Which of 9 crystals of space group P1 has a volume per atom of 16.063 Å³, within 0.500 Å³? We calculate the volume per atom for one candidate at a time, with PBE+D3(BJ) in VASP 6.6.1. The mean atomic mass of every candidate is already known. The table lists it.

| candidate | mean atomic mass (u) |
|---|---|
| H14C4N10Cl2O | 9 |
| MoTe2 | 117 |
| AgH8O4F | 14 |
| AlSi16 | 28 |
| Al | 27 |
| Si16N | 27 |
| Sn5Se6S4 | 80 |
| WS2 | 83 |
| NaH12BrO6 | 11 |

Among crystals of space group P1, a higher mean atomic mass mostly goes with a larger volume per atom, as earlier results show. This guides our next pick.

We start with Sn5Se6S4. The result is 24.417 Å³. Too high. AgH8O4F has a lower mean atomic mass, 14 u. Its result is 11.714 Å³. We draw a straight line through the last two points. It predicts the target near a mean atomic mass of 37 u. The closest remaining candidate is AlSi16 (28 u). Its result is 18.836 Å³. Above the target. Next comes Al, with a lower mean atomic mass of 27 u. It gives 15.848 Å³. This crystal fits the target of 16.063 Å³. We end the search here.